This section finds, by LDA calculations in CP2K 2026.2, the strain along [11-20] under uniaxial stress at which the density of Sb2Te2Se (R-3m) comes within 0.01 g/cm³ of 6.54 g/cm³. Calculations are available only at -1.5, 0, +1.5 and +3 %.

Starting at 0 %, the value obtained is 6.51 g/cm³. The result is too low. The next setting, -1.5 %, was taken on the side indicated by the fact that stretching a crystal usually lowers its density. It gave 6.54 g/cm³. This is within the tolerance of the target, and the search ends.